We want the Debye temperature of Li3P (P6_3/mmc) to come to 653 K, give or take 1 K, by changing the biaxial strain in the (11-20) plane. Each run is a calculation with PBEsol in Quantum ESPRESSO 7.5. Only the following settings are available for runs: 0, +0.5, +1 and +1.5 %.

The first run, at +1.5 %, gives 636 K.
An initial calculation at the limit of the range gave a value below the target. Only settings in one direction are therefore left, and +1 % follows with 643 K.
If the value changes linearly, the target lies at about +0.29 %. So we take +0.5 %, the nearest setting, and find 649 K.
The linear estimate from the last two runs is about +0.17 %. The nearest setting we can use is 0 %, and it yields 656 K.
No setting meets the target of 653 K. Its value lies between the results for the neighbouring settings 0 % and +0.5 %, but both miss the tolerance. The nearer one is 0 %, which gives 656 K. Interpolating linearly between them, the target would be reached at about +0.21 %.